The question is which of 11 crystals of space group P1 has a Debye temperature of 206 K, within 9 K. The Debye temperature is calculated with PBEsol in the unnamed plane-wave code, one candidate at a time. Below is the mean nearest-neighbour distance of each candidate, taken from earlier calculations.

| candidate | mean nearest-neighbour distance (Å) |
|---|---|
| Li2AlInSeS3 | 2.343 |
| MgGa2Te3Se | 2.541 |
| AlGaCu2SeS3 | 2.284 |
| Y5In3O12 | 2.178 |
| AlInCu2SeS3 | 2.311 |
| AlTlCu2SeS3 | 2.321 |
| ZnBe2Cd3Te6 | 2.542 |
| Si4SnC | 2.028 |
| GaIn5As2P4 | 2.485 |
| AlAgSiTeSe3 | 2.396 |
| Zn6Te2Se3S | 2.458 |

The choice of candidates rests on earlier results for crystals of space group P1: those with a larger mean nearest-neighbour distance mostly have a lower Debye temperature.

1. The first candidate is AlAgSiTeSe3, with a Debye temperature of 226 K.
2. Above the target. GaIn5As2P4 has a larger mean nearest-neighbour distance, 2.485 Å, and gives 288 K.
3. Contrary to expectation from mean nearest-neighbour distance, the result for GaIn5As2P4 lies further from the target. The search continues with another candidate. Since the value is too high, the next choice is ZnBe2Cd3Te6, whose mean nearest-neighbour distance is larger at 2.542 Å. The result is 209 K.

This is the crystal in question. The search is finished after three runs.